# Setting the in-plane stress of Ga5InN6 (Cm) by adjusting the biaxial strain in the (001) plane

Using PBE in VASP, I searched for the biaxial strain in the (001) plane at which Ga5InN6 (Cm) has an in-plane stress of -6.165 GPa, within 0.600 GPa. Settings other than -2, -1, +1 and +2 % could not be run, so only those values are covered.

A first run at -1 % yields -3.048 GPa.

So far the result is too high, and more stretching needs more tensile stress. That points to -2 %, and running it gave -6.328 GPa.

Close enough: the result is within tolerance, and two runs were needed in total.

Between the runs, an interpolation puts exactly -6.165 GPa at roughly -1.95 %.